Using r2SCAN in the unnamed code, I calculate the refractive index of one candidate at a time, looking among 10 crystals of space group C2/m for a value of 2.029 within 0.030. I start from the band gaps of the candidates, which earlier calculations provide:

| candidate | band gap (eV) |
|---|---|
| Mg2SiGeO6 | 4.57 |
| Sr2Sb2S3O2 | 1.34 |
| Y2Si2S7 | 1.85 |
| Lu2Si2O7 | 5.31 |
| LaMg2TaO6 | 3.69 |
| Sc2O3 | 4.37 |
| YIn2Cu3O6 | 1.37 |
| MgP2O6 | 5.88 |
| Na2CO3 | 4.84 |
| LaNbO4 | 3.66 |

Guide for the choice: in earlier results for crystals of space group C2/m, crystals with a larger band gap have mostly had a lower refractive index.

1. The first candidate is Sr2Sb2S3O2, and its refractive index comes out as 2.802.
2. Above the target, so the next candidate should have a larger band gap. Na2CO3, at 4.84 eV, gives 1.508.
3. Drawing a straight line through the last two points, I expect the target at a band gap of roughly 3.43 eV. I pick LaNbO4 (3.66 eV) and get 2.033.

That puts it within the tolerance of the target, so this is the crystal sought, found after three runs.